Searching crystals of space group R3 for a wanted minimum direct gap

Using LDA in SIESTA 5.4.2, we calculate the minimum direct gap of 9 crystals of space group R3, one at a time, until we find one at 2.2 eV within 0.1 eV. The crystal structures had been relaxed beforehand with PBE.

The following table gives the known mean atomic mass for every candidate.

| candidate | mean atomic mass (u) |
|---|---|
| SrSc2SnO6 | 39.22 |
| Si3Sn | 50.74 |
| CaSc2SnO6 | 34.47 |
| LiTaNbHO6 | 37.78 |
| NaLiTaNbO6 | 39.98 |
| ZnCdSn2O6 | 51.12 |
| Na2TaNbO6 | 41.58 |
| BaSc2SnO6 | 44.19 |
| Ga3In3WO12 | 48.92 |

Among crystals of space group R3, a higher mean atomic mass usually goes with a smaller minimum direct gap, according to earlier results. This helps us decide which candidate to try next.

First up is LiTaNbHO6. Its minimum direct gap is 3.6 eV.

The result is above the target. We therefore move to a higher mean atomic mass and try BaSc2SnO6 (44.19 u), which gives 2.8 eV.

Joining the last two results with a straight line points to a mean atomic mass of about 49.00 u. Among the remaining crystals, Ga3In3WO12 is closest with 48.92 u. It yields 2.0 eV.

After three runs, we have to stop here. The results and the search rule point to a mean atomic mass somewhere from 44.19 u to 48.92 u, and no candidate we have not yet tried lies in that window. The nearest we came was Ga3In3WO12's value of 2.0 eV.